Runs with PET-OMat-S+D3(BJ) in UPET 0.3.1 were made to find the biaxial strain in the (0001) plane at which Al2GaInN4 (P3m1) had a volume per atom of 12.3 Å³, within 0.1 Å³. Runs were possible only at the following settings: -2, -1, 0, +1 and +2 %.

The first run, at 0 %, gave 11.9 Å³.

The current value was too low, and stretching a crystal usually gives it more volume. Accordingly, +2 % was chosen as the next setting. Its run gave 12.3 Å³. This met the tolerance, and no further runs were needed. In total, two runs were made.